The question here is at which biaxial strain in the (0001) plane the density of InAg2Sn (P3m1) reaches 8.97 g/cm³, within 0.02 g/cm³. I answered it with PBEsol calculations in the unnamed code. I could run the calculations only at the following settings: -1.6, -0.8, 0, +0.8 and +1.6 %.

I began at 0 %, which gave 8.88 g/cm³.
The last result was too low, and because stretching a crystal usually lowers its density, the following run used -0.8 %. It returned 8.97 g/cm³.
With this value inside the tolerance, I ended the search, having made two runs.